The shear strain between [010] and [100] required for the mean nearest-neighbour distance of CoGe (C2/m) to reach 2.3873 Å, within a tolerance of 0.0020 Å, is located by a series of MACE-MPA-0 runs in MACE 0.3.16. The search was confined to the discrete settings 0, +1.5, +3 and +4.5 %.

The first run, at 0 %, gives 2.3931 Å. The value from the first run at an extreme setting was found to be too high, which left settings on one side only. +3 % was taken next and gave 2.3743 Å. Linear estimation based on the last two runs gives a setting of about +0.9 %. The run at +1.5 %, the closest available, results in 2.3835 Å. No setting meets the tolerance. The neighbouring settings 0 % and +1.5 % give results either side of the target of 2.3873 Å, but neither lies close enough. The nearer is +1.5 %, with 2.3835 Å, and a straight line between the two results reaches 2.3873 Å at about +0.9 %.

The calculations described above are collected below, ordered as they were performed.

```
strain (%)  mean nearest-neighbour distance (Å)
0                                        2.3931
3                                        2.3743
1.5                                      2.3835
```